On the pressure required for a given mean nearest-neighbour distance of TaNbW2 (F-43m)

Which pressure brings the mean nearest-neighbour distance of TaNbW2 (F-43m) to 2.7335 Å, within 0.0020 Å? Calculations with PET-OMAD-S in UPET can answer this. The available settings are limited to 0, 3, 6 and 12 GPa, so the answer has to be taken from among these.

At 3 GPa, the calculation gives 2.7662 Å. Because pressure usually brings the atoms closer together, and the current value is too high, the appropriate next step is 6 GPa. The run there gives 2.7547 Å. A straight line through the last two runs reaches the target at about 11.5 GPa. The nearest available setting is 12 GPa, which gave 2.7336 Å. With the result inside the tolerance, the search stops at this point.